This search looked for the biaxial strain in the (110) plane that brought the in-plane stress of TiCu (P4/nmm) to -5.08 GPa, with a tolerance of 0.90 GPa, using EAM in LAMMPS 22 Jul 2025. Runs were possible only at the following settings: -3, -1.5, +1.5 and +3 %.

Starting at -1.5 %, the calculated value was -3.56 GPa. The current value was too high, and more stretching needs more tensile stress. Accordingly, -3 % was chosen as the next setting. Its run gave -7.84 GPa. The search ended without a setting that met the tolerance. The target of -5.08 GPa lay between the results for the neighbouring settings -3 % and -1.5 %, but neither was close enough. The closer of the two was -1.5 %, with -3.56 GPa. A straight line between the two results reached the target at about -2.0 %.